Question: which of 14 crystals that contain phosphorus has a minimum direct gap of 1.05 eV, within 0.07 eV? The minimum direct gap is calculated with PBE in GPAW 26.7.0, one candidate at a time. The calculations used structures previously relaxed with LDA.

The mean atomic mass of each candidate is already known:

```
candidate,structure,mean atomic mass (u)
Al3SbAsP,P3m1,51.43
GaBP2,R3m,35.62
Os2P2NCl,Pc,81.98
Al4GaP5,Imm2,33.25
AlInAsP,R3m,61.92
Al2Ga3P5,Cm,41.80
Ga2AsP,P3m1,61.34
In2AsP,P-4m2,83.88
Ga3AsP2,P3m1,57.67
YZn3As2P,P-6m2,66.55
MgBe2P2,P-3m1,20.86
GaIn3SbP3,R3m,78.61
B6Sb5P,P3m1,58.72
ZnSnP2,I-42d,61.51
```

Among crystals that contain phosphorus, a higher mean atomic mass mostly goes with a smaller minimum direct gap, according to earlier results. The choice of the next candidate follows this trend.

The first candidate is Al2Ga3P5. Its minimum direct gap comes out as 2.02 eV.

Since the result exceeds the target, the search turns to YZn3As2P, whose mean atomic mass is higher, at 66.55 u. Its result is 0.84 eV.

Linear estimate from the last two points: target at a mean atomic mass of about 62.15 u. Closest remaining candidate: AlInAsP, at 61.92 u. Result: 1.01 eV.

With a deviation from 1.05 eV inside the tolerance, this crystal is the one sought.